Search for a specified minimum direct gap among crystals of three elements

Calculations with PBEsol in SIESTA are used to search 11 crystals of three elements for a minimum direct gap of 0.357 eV, within 0.060 eV. One candidate is calculated at a time. The calculations were performed on structures that had been relaxed beforehand with PBE. Each candidate is listed below together with its known mean atomic mass.

| candidate | structure | mean atomic mass (u) |
|---|---|---|
| Zr2TiO6 | P-3m1 | 36.3 |
| Hf3Ge3N8 | P-6 | 61.8 |
| Hf2GeN4 | Pm | 69.4 |
| AlIn3N4 | Pm | 53.4 |
| BiFeO3 | R3c | 62.6 |
| YAl2N3 | Immm | 30.8 |
| Si3C3N8 | R3 | 16.6 |
| ScBiO3 | I4/mcm | 60.4 |
| YAl3N4 | P3m1 | 28.2 |
| ZrGeO4 | Cmmm | 38.0 |
| ScAl3N4 | P-43m | 22.7 |

Among crystals of three elements, a higher mean atomic mass has in earlier results mostly gone with a smaller minimum direct gap. The choice of candidates is guided accordingly. For Si3C3N8, the first candidate, the calculated minimum direct gap is 1.938 eV. To lower the result, the next crystal has a higher mean atomic mass: AlIn3N4, at 53.4 u. Its calculation gives 0.350 eV. This crystal meets the target of 0.357 eV within the tolerance and is the one sought.